The aim is to identify, from 13 crystals of space group Cm that contain phosphorus, a crystal whose formation energy equals -0.200 eV/atom with a tolerance of 0.050 eV/atom. Candidates are calculated one after another with PBEsol in ABINIT.

The candidates and their known values of the mean atomic mass are given in the following table.

| candidate | mean atomic mass (u) |
|---|---|
| Al3GaIn2As3P3 | 58.17 |
| AlGa5P6 | 46.79 |
| Ba3SrMg2P3Cl3 | 62.29 |
| Al3GaInBP6 | 38.51 |
| In3AsP2 | 80.22 |
| Al2Ga4P3N3 | 38.98 |
| GaIn4Sb3P2 | 95.62 |
| Al3Ga3SbAs3P2 | 58.22 |
| AlGaIn2AsP3 | 61.77 |
| BaSr3Mg2P3Cl3 | 54.01 |
| Al2GaPN2 | 30.45 |
| Al3Ga2InAs3P3 | 54.41 |
| GaInBiP | 106.12 |

For crystals of space group Cm that contain phosphorus, earlier data suggest that the formation energy is mostly higher where the mean atomic mass is higher, which is used to direct the search.

Al3GaInBP6 is calculated first and gives -0.326 eV/atom.

With the value too low, a higher mean atomic mass is sought, and AlGa5P6 (46.79 u) is selected. It returns -0.438 eV/atom.

The calculation for AlGa5P6 runs against the rule of thumb, moving away from the target, so the mean atomic mass cannot be the only guide. We continue with the remaining candidates. Since the result lies below the target, the next candidate should have a higher mean atomic mass. The choice is Al3Ga3SbAs3P2 (58.22 u), giving -0.352 eV/atom.

From a linear estimate through the last two points, the target should lie at a mean atomic mass of approximately 78.42 u. We therefore calculate In3AsP2 (80.22 u), the nearest remaining candidate, obtaining -0.193 eV/atom.

This crystal therefore meets the criterion of -0.200 eV/atom, and the search concludes after four runs.